# The lattice parameter b of crystals of space group C222 that contain oxygen and a search for a target value

The question here is which of 16 crystals of space group C222 that contain oxygen has a lattice parameter b of 10.3815 Å, within 0.0400 Å. The lattice parameter b is calculated one candidate at a time with PBE in Quantum ESPRESSO.

Before the search starts, the mean atomic mass of each candidate is known. The values are given below.

```
candidate  mean atomic mass (u)
Zr2HfTiO8                 44.73
ZrHf3O8                   62.89
HfTi3O8                   37.51
Ti3NbO8                   30.37
ZrSi2O6                   27.04
Zr2GeO6                   39.01
Ti3VO8                    26.88
Ti2GeO6                   29.37
HfNb2O6                   51.14
Si2SnO6                   30.10
GeC2O6                    21.41
ZrGe3O8                   36.43
HfTi2O6                   41.14
Ti2SnO6                   34.49
ZrTi3O8                   30.23
Hf2GeO6                   58.40
```

For crystals of space group C222 that contain oxygen, previous calculations suggest that a higher mean atomic mass usually goes together with a larger lattice parameter b. The search made use of this trend.

The search starts with HfTi3O8, which gives 9.9695 Å. Since the result is below the target, a crystal with a higher mean atomic mass is chosen next. This is Zr2HfTiO8, whose mean atomic mass is 44.73 u, and it gives 10.5041 Å. The last two results give a straight line. The target lies at a mean atomic mass of about 43.07 u. Of the candidates left, HfTi2O6 is closest (41.14 u). It gives 10.3674 Å. With this value inside the tolerance, this crystal is the one that was looked for.